Density of Si5Sn3 (Cm) as a function of share of Sn replaced by Ge

We look for the share of Sn replaced by Ge at which Si5Sn3 (Cm) has a density of 3.97 g/cm³, within 0.03 g/cm³. The runs use PBE in VASP 6.6.1. The set of settings for which results can be obtained is limited to 0, 33.3, 66.7, 83.3 and 100 %.

A first calculation at 66.7 % returns 3.65 g/cm³. This is too low. One run does not show which way to go, so a second run is made at 33.3 %. It gives 3.83 g/cm³. A line through the last two points meets the target at about 7 %. The run at 0 %, the nearest setting, yields 3.99 g/cm³. The result lies within the tolerance, and the search stops here, after three runs.